### Search for the biaxial strain in the (001) plane that gives VC (rock salt) the wanted minimum optical phonon frequency

Calculations with PET-OMat-S (UPET) were used to establish which biaxial strain in the (001) plane brings the minimum optical phonon frequency of VC (rock salt) to 502.0 cm⁻¹, with a tolerance of 3.0 cm⁻¹. Only the settings -2, -1, +1 and +2 % were accessible in the calculations.

A value of 565.5 cm⁻¹ is obtained in the first run, at -2 %. The first run was made at one end of the available range, and its result was too high. Only settings on one side of it therefore remain, and the next run uses -1 %, which gives 559.8 cm⁻¹. Moving in the same direction but further, to +1 %, yields 532.2 cm⁻¹. A linear estimate from the last two points puts the target near +3.2 %, so the next run is at +2 %, the closest available setting. It yields 502.3 cm⁻¹. That is close enough to 502.0 cm⁻¹, and the search concludes after four runs.